Goal: a volume per atom of 21.22 Å³ for TaSnS2 (P6_3/mmc), within 0.05 Å³, by tuning the biaxial strain in the (0001) plane. Calculations: PBEsol in SIESTA. For this, I am restricted to runs at -1, 0, +1 and +2 %.

I started at 0 % and got 20.53 Å³.

So far the result is too low. I know that stretching a crystal usually gives it more volume, so the next setting to try was +2 %. It gave 21.21 Å³.

This is within tolerance, so the search ends after two runs.